## Finding the pressure that gives SiSnPb2Sb4 (I-4) a chosen density

The pressure is adjusted until the density of SiSnPb2Sb4 (I-4) lies within 0.1 g/cm³ of 8.3 g/cm³. Each run uses r2SCAN as implemented in VASP. The search is restricted to 0, 1.5, 3 and 4.5 GPa, since runs are possible at these settings alone.

The search begins at 3 GPa, which gives 8.1 g/cm³. The last result was too low. The correction follows from the fact that pressure raises the density. The next run was made at 4.5 GPa. This gave 8.3 g/cm³. With 8.3 g/cm³ at 4.5 GPa, the target is reached. This took two runs.